The target is a maximum gap near the Fermi level of 1.5 eV, within 0.2 eV. There are 15 cadmium-doped crystals to choose from. Each is calculated in turn with r2SCAN in VASP.

The distance to the site's neighbours of every candidate is known from earlier calculations. We list them below.

| candidate | crystal structure | defect | mean distance to neighbours (Å) |
|---|---|---|---|
| Al2SiO5 | P-1 | Cd-doped, cell of 32 atoms | 2.16 |
| BAs | zinc blende | Cd-doped, cell of 54 atoms | 2.39 |
| Sc2GaInO6 | R3 | Cd-doped, cell of 40 atoms | 2.25 |
| MgMnCr4Se8 | F-43m | Cd-doped, cell of 28 atoms | 2.75 |
| AlGa4InP6 | R3 | Cd-doped, cell of 24 atoms | 2.52 |
| Al2GaInS6 | R3 | Cd-doped, cell of 30 atoms | 2.66 |
| AlGa3Sb4 | P-43m | Cd-doped, cell of 32 atoms | 2.77 |
| InGeSbTe4 | – | Cd-doped, sheet, cell of 28 atoms | 3.08 |
| Al2GaInSb4 | Amm2 | Cd-doped, cell of 32 atoms | 2.82 |
| CaTaAlO5 | C2/c | Cd-doped, cell of 32 atoms | 2.11 |
| ScAl3O6 | R3 | Cd-doped, cell of 40 atoms | 2.23 |
| Sc2TaNbO8 | P2 | Cd-doped, cell of 24 atoms | 2.25 |
| Ag3SO4F | P-43m | Cd-doped, cell of 36 atoms | 2.33 |
| Na2TaO3 | C2/m | Cd-doped, cell of 36 atoms | 2.43 |
| ScN | zinc blende | Cd-doped, cell of 32 atoms | 2.27 |

Earlier results for cadmium-doped crystals show a trend. Those with a larger distance to the site's neighbours mostly have a smaller maximum gap near the Fermi level. We use this to guide the choice.

We start with Cd-doped ScAl3O6, which gives 5.3 eV. Since the value is too high, we move to a larger distance to the site's neighbours. The candidate is Cd-doped Al2GaInSb4 (2.82 Å), which gives 0.7 eV. A linear estimate from the last two results gives a distance to the site's neighbours of about 2.72 Å. The closest remaining candidate is Cd-doped MgMnCr4Se8, at 2.75 Å. It gives 0.4 eV. For Cd-doped MgMnCr4Se8, the value moved away from the target. The rule of thumb fails here, and the distance to the site's neighbours alone does not decide the result. The search continues. Since the value is too low, we move to a smaller distance to the site's neighbours. The candidate is Cd-doped AlGa4InP6 (2.52 Å), which gives 1.5 eV. This crystal meets the target. The search took four runs.